Which biaxial strain in the (0001) plane gives GaS (R-3m) a band gap of 1.47 eV, within 0.01 eV? We address this with LDA calculations in the unnamed code. Calculations are available only at -2.4, -1.2, 0, +1.2 and +2.4 %.

We begin with −1.2 %, which gives 1.45 eV.

This is below the target. We probe a second setting, +1.2 %, to find the trend. The result is 1.19 eV.

The step moved the value away from the target. A run at −2.4 %, on the opposite side, returns 1.50 eV.

The target of 1.47 eV lies between the results for −2.4 % and −1.2 %. These are neighbouring settings. Neither result lies within the tolerance. The closest is −1.2 %, with 1.45 eV. Linear interpolation reaches the target at about −1.7 %.